We searched 17 crystals of space group Pm-3m for a longitudinal speed of sound of 5.7 km/s within 0.1 km/s, running MACE-MPA-0 in MACE 0.3.16 on one candidate at a time. Below is the mean atomic mass of each candidate, which was known before the search.

```
candidate  mean atomic mass (u)
Cr3AlN                       39
Y3MgO                        61
Sr3SnO                       80
MnCd3O4                      57
Ca3BiN                       69
AlNi3C                       43
TaO                          98
La3InO                      110
Sc3GaN                       44
ZnCd3O4                      58
Ti3NbC4                      36
Nb15Al                       89
Ca3MnO4                      30
Ge4Se3S                      70
Ca3SnO                       51
Hf3TaC4                      96
Sc3InO                       53
```

In earlier results for crystals of space group Pm-3m, the longitudinal speed of sound was mostly lower when the mean atomic mass was higher. The candidates were chosen with this in mind.

The longitudinal speed of sound of Ge4Se3S, the first candidate, was 4.5 km/s.

The value fell short of the target, so we moved to a lower mean atomic mass and took Ca3SnO (51 u), which gave 5.7 km/s.

This was the crystal being looked for, and the search ended there.